The task is to find, among 14 crystals of space group P3m1, a crystal whose volume per atom is 9.823 Å³ to within 0.900 Å³. Candidates are computed one by one with optB88-vdW in CP2K.

As a guide, the following table lists the mean atomic mass of each candidate, which is known beforehand.

```
candidate    mean atomic mass (u)
SiGe                           50
SiPb7C8                        98
AlGaAsN                        46
Sr3As4P2Cl4                    59
Ge3I5Br                       104
Hf2TeSe2S                     112
GaIn2Sb2As                    103
WMoSeS3                        76
HfTa2CN2                       97
NbWSe2S2                       83
AlInB2N4                       27
In6SbP5                        80
Hg6Te3Se2S                    148
ZrSnSe2S2                      72
```

We choose with a rule drawn from earlier results for crystals of space group P3m1: a higher mean atomic mass mostly means a larger volume per atom. The first candidate is Hg6Te3Se2S, with a volume per atom of 33.624 Å³. Too high. The next candidate, Sr3As4P2Cl4, has a lower mean atomic mass (59 u) and gives 26.220 Å³. That is too high, so next we take a crystal with a lower mean atomic mass: AlGaAsN, whose mean atomic mass is 46 u. It gives 17.221 Å³. From a straight line through the last two results, the target should lie at a mean atomic mass of about 35 u. Among the remaining crystals, AlInB2N4 is closest with 27 u. Its result is 9.487 Å³. This result is within the tolerance of the target value, so the search stops, having needed four runs.